A search was made among 10 crystals of space group R3c for a band gap of 6.423 eV, within 0.200 eV, with each candidate calculated in turn using r2SCAN+rVV10 in the unnamed code. The following table records the volume per atom of the candidates, taken from calculations made earlier.

\begin{tabular}{lr}
\hline
candidate & volume per atom (Å³) \\
\hline
MgSiO3 & 8.319 \\
MgTiO3 & 10.116 \\
MgHfO3 & 11.269 \\
GaBiO3 & 11.944 \\
LiTaO3 & 10.401 \\
MgPbO3 & 11.934 \\
BiFeO3 & 12.253 \\
ScAlO3 & 9.686 \\
AlInS3 & 19.346 \\
LiNbO3 & 10.459 \\
\hline
\end{tabular}

For crystals of space group R3c, previous results indicated that the volume per atom and the band gap mostly moved in opposite directions, those with a larger volume per atom having a smaller band gap. This informed the selection.

The first candidate was GaBiO3, whose band gap came out as 3.530 eV. The value lay below the target, so the search moved to a smaller volume per atom. For MgSiO3, with 8.319 Å³, the calculation gave 6.505 eV. The crystal was therefore the one sought, and the search concluded.